In this example we want to find the biaxial strain in the (11-20) plane at which the bulk modulus of GaAlN2 (R-3m) comes to 215.40 GPa, within 3.00 GPa. We answer this with calculations using PBEsol in Quantum ESPRESSO. Only -1, 0, +1 and +2 % are available as settings for the runs, and any answer must be chosen from among them.

A first run at 0 % gives us 248.27 GPa.
So far the result is too high. With only one point we do not know which way the setting should move, so a second run at -1 % follows, giving 265.74 GPa.
Using a straight line through the last two points, we estimate that the target lies at about +1.9 %. The run at +2 %, the nearest available setting, yields 214.48 GPa.
This is close enough to 215.40 GPa to count as a match, so no further runs are needed. In total we made three runs.